Finding the pressure that gives Hf2TaVSi4 (Pmmm) a wanted density

We want the density of Hf2TaVSi4 (Pmmm) to come to 9.42 g/cm³, within 0.03 g/cm³, by changing the pressure. Calculations with r2SCAN in VASP show when it does. Only the settings 0, 3, 6 and 12 GPa are available for runs.

The search begins at 0 GPa, which gives 9.24 g/cm³. Because pressure raises the density, a value that is too low points to 6 GPa. That run gives 9.61 g/cm³. Draw a straight line through the last two results: it hits the target near 2.9 GPa. The nearest setting we can use is 3 GPa, and it gives 9.43 g/cm³. That is close enough to 9.42 g/cm³, so we stop.